# Finding the biaxial strain in the (0001) plane that sets the mean nearest-neighbour distance of MgGeN2 (P3m1)

We wish to know the biaxial strain in the (0001) plane at which the mean nearest-neighbour distance of MgGeN2 (P3m1) comes to 1.878 Å, give or take 0.001 Å. Calculations with r2SCAN+D3(BJ), carried out in VASP, will settle the question. It should be borne in mind that the computations are limited to -0.75, 0, +0.75 and +1.5 %.

The opening run is made at 0 %, and it returns 1.876 Å. As the current value is too low and stretching a crystal usually moves its atoms apart, the search moves to +1.5 %. This gives 1.887 Å.

Since the target falls between the values found at 0 % and +1.5 %, we try +0.75 %, which sits between them, and obtain 1.882 Å. The search therefore ends without a setting that satisfies the tolerance. Settings 0 % and +0.75 % are neighbours and their results bracket 1.878 Å, yet both miss it by too much. The best we can offer is 0 %, with 1.876 Å, and a linear estimate puts the target at about +0.25 %.